This search concerns TiVO4 (I4_1md). We want its maximum atomic spin moment to come to 1.100 μB, within 0.005 μB, by choosing the strain along [100] under uniaxial stress. Each setting is calculated with MGGAC in VASP. Structure relaxation was done separately, with r2SCAN. The calculations can be done only at -1, 0, +1 and +2 %.

The first setting tried is -1 %. It yields 1.037 μB.

The first run sits at one end of the available settings. Its value is too low. Settings on one side remain to be tried. Next comes +1 %, with a result of 1.100 μB. The value lies within the tolerance. We stop after two runs.